Searching crystals of 5 elements for a target transverse speed of sound

The task is to find, among 11 crystals of 5 elements, one with a transverse speed of sound of 2.29 km/s, to within 0.03 km/s. Each candidate needs its own Stillinger-Weber calculation in LAMMPS 22 Jul 2025. We start from known values. The next table gives the volume per atom of each candidate from earlier work.

| candidate | structure | volume per atom (Å³) |
|---|---|---|
| Zn6Cd2TeSeS6 | Pm | 22.5 |
| Zn8Cd2Te5Se4S | Pm | 26.2 |
| Zn4Hg2Te4SeS | C2 | 27.6 |
| ZnCd2HgSe2S2 | Aem2 | 25.0 |
| Cd3HgTe2SeS | Cm | 29.9 |
| Zn3CdTeSe2S | Pmm2 | 24.7 |
| ZnCd3HgTe4Se | C222 | 31.5 |
| Zn3CdHg2Te3Se3 | P31m | 27.7 |
| Zn3CdTeSeS2 | Cm | 23.9 |
| Zn2Cd2TeSeS2 | Amm2 | 25.1 |
| Zn2Cd2TeSeS2 | P-42_1m | 25.1 |

The choice follows a trend from earlier results for crystals of 5 elements. Where the volume per atom is larger, the transverse speed of sound is mostly lower.

For Cd3HgTe2SeS, the first candidate, you obtain 1.91 km/s. Too low, so you choose Zn3CdHg2Te3Se3, whose volume per atom is smaller at 27.7 Å³. The calculation gives 1.77 km/s. The rule of thumb fails for Zn3CdHg2Te3Se3, whose result lies further from the target. Other factors besides the volume per atom matter, and the search continues. Since the value falls short of the target, Zn3CdTeSeS2 comes next, with a smaller volume per atom of 23.9 Å³. It gives 2.60 km/s. To bring the value down, you take Zn8Cd2Te5Se4S, with a larger volume per atom (26.2 Å³), and obtain 2.27 km/s. That matches the target of 2.29 km/s, and the search ends after four runs.